Which of these 11 crystals of space group P-3m1 that contain antimony comes to a maximum zone-centre phonon frequency without LO shift of 185.6 cm⁻¹, within 7.0 cm⁻¹? Each is calculated in turn with PET-OMat-S using UPET.

For each candidate, the volume per atom is already known from previous calculations:

| candidate | volume per atom (Å³) |
|---|---|
| MnWSb2 | 21.094 |
| NiAgSb2 | 20.892 |
| MgSb2C2 | 18.891 |
| Mn3Zn2Co6Sb | 12.075 |
| CuAuSb2 | 22.074 |
| NaLi2LaSb2 | 24.758 |
| CrFeSb2 | 18.843 |
| Bi2SbTe3 | 31.975 |
| BaSrIn4Sb4 | 36.041 |
| Mn3Ga2Co6Sb | 12.256 |
| ZnNiSb2 | 20.228 |

The choice of candidate follows a pattern seen earlier for crystals of space group P-3m1 that contain antimony. Where the volume per atom is larger, the maximum zone-centre phonon frequency without LO shift is mostly lower.

First comes CrFeSb2, whose maximum zone-centre phonon frequency without LO shift is 226.2 cm⁻¹. Since the value exceeds the target, NiAgSb2 follows, with a larger volume per atom of 20.892 Å³. It yields 195.2 cm⁻¹. A straight line through the last two results puts the target at a volume per atom of about 21.527 Å³. Of the remaining candidates, MnWSb2 comes nearest, with 21.094 Å³, and it gives 183.1 cm⁻¹. This crystal is therefore the one sought, and the search ends after three runs.